One candidate at a time, PBE calculations in VASP give the band gap of 13 crystals of space group R-3m that contain chlorine, until one reaches 5.201 eV within 0.200 eV.

Earlier calculations provide the formation energy for the candidates as follows.

| candidate | formation energy (eV/atom) |
|---|---|
| NaTlCl2 | −1.42 |
| Cs2ClF | −2.30 |
| Rb2Na2PCl | −0.63 |
| LiAgCl2 | −1.12 |
| Sr2NCl | −1.44 |
| Rb2K2PCl | −0.72 |
| NaAgCl2 | −1.13 |
| Mn2NCl | −0.20 |
| LiCuCl2 | −1.02 |
| KNaCl2 | −1.89 |
| LiAuCl2 | −0.77 |
| SrCaCl4 | −2.44 |
| KLaCl4 | −2.29 |

The choice of candidate follows a trend from earlier results for crystals of space group R-3m that contain chlorine: where the formation energy is higher, the band gap is mostly smaller.

Calculation of Rb2K2PCl comes first and gives 0.000 eV. Since the value is below the target, a crystal with a lower formation energy is chosen next. This is SrCaCl4, at −2.44 eV/atom, and it gives 5.148 eV. The result is close enough to the target, and the search stops at this crystal.